ZrHf2Ti2N5 (I4/mmm): biaxial strain in the (001) plane needed for a given in-plane stress

Target: an in-plane stress of 4.64 GPa (within 0.90 GPa) for ZrHf2Ti2N5 (I4/mmm). The biaxial strain in the (001) plane is varied and each setting is calculated with PET-OMat-S in UPET. The entries for this crystal cover -1.5, -0.75, +0.75 and +1.5 % and no other settings.

The search begins at -1.5 % with a result of -9.37 GPa. So far the value is too low. It is known that more stretching needs more tensile stress. Accordingly -0.75 % is tried next and yields -4.48 GPa. By linear estimate from the last two runs, the target lies near +0.65 %. The run at +0.75 %, the closest setting available, gives 4.05 GPa. This value is close enough to 4.64 GPa, so no further runs are needed. Total: three runs.